Screening crystals of space group Cmcm that contain oxygen by their band gap

Here is our question. Which of 11 crystals of space group Cmcm that contain oxygen has a band gap of 2.859 eV, within 0.200 eV? We calculate the band gap for one candidate at a time, using PBEsol in SIESTA 5.4.2. All structures had been relaxed in advance. That relaxation used r2SCAN, a different method. The table below lists the mean atomic mass of every candidate. These values are already known.

<table>
<tr><th>candidate</th><th>mean atomic mass (u)</th></tr>
<tr><td>Ca4BiAsO</td><td>66</td></tr>
<tr><td>La3NbO7</td><td>57</td></tr>
<tr><td>Al2O3</td><td>20</td></tr>
<tr><td>MgHf2O5</td><td>58</td></tr>
<tr><td>NaNbO3</td><td>33</td></tr>
<tr><td>BaSrZrO4</td><td>54</td></tr>
<tr><td>Y2HfO5</td><td>55</td></tr>
<tr><td>Hf2ZnO5</td><td>63</td></tr>
<tr><td>SiO2</td><td>20</td></tr>
<tr><td>CdSO4</td><td>35</td></tr>
<tr><td>MgSO4</td><td>20</td></tr>
</table>

For crystals of space group Cmcm that contain oxygen, a higher mean atomic mass mostly goes with a smaller band gap. Earlier results show this. It helps us pick the next candidate.

1. Let us begin with BaSrZrO4. Its band gap is 3.069 eV.
2. The value lies above the target. The next candidate should have a higher mean atomic mass. La3NbO7 has 57 u, and it gives 2.891 eV.

So this crystal matches the target of 2.859 eV. We can stop the search now.